**Finding the pressure that gives CdSe (wurtzite) a chosen volume per atom**

For CdSe (wurtzite), we search for the pressure that brings the volume per atom to 26.466 Å³, allowing a deviation of 0.090 Å³. All runs use PBEsol in VASP. Only the following settings are available for runs: 0, 1, 2 and 4 GPa.

The run at 0 GPa comes first and gives 28.251 Å³. At this stage the value is too high. Physics helps with the next step: pressure lowers the volume per atom. We therefore choose 2 GPa, which gives 27.273 Å³. A straight line through the last two runs reaches the target at about 3.7 GPa. The nearest available setting is 4 GPa, which gives 26.453 Å³. This result is close enough to the target of 26.466 Å³, and we stop here after three runs.